To find the share of In replaced by Y at which the volume per atom of AlGa3In4N8 (Pm) is 13.0 Å³, within 0.1 Å³, I ran a series of calculations with LDA in CP2K. Runs are possible only at 0, 25, 50 and 75 %, so that is the set of settings to choose from.

The first setting was 25 %, with a result of 13.3 Å³. Since the result was too high and one point alone gives no direction, I added a run at 50 %, which came out at 13.6 Å³. This was in the wrong direction, so I switched to 0 %, on the other side, and got 13.0 Å³. Since this lies within the tolerance, the search was complete after three runs.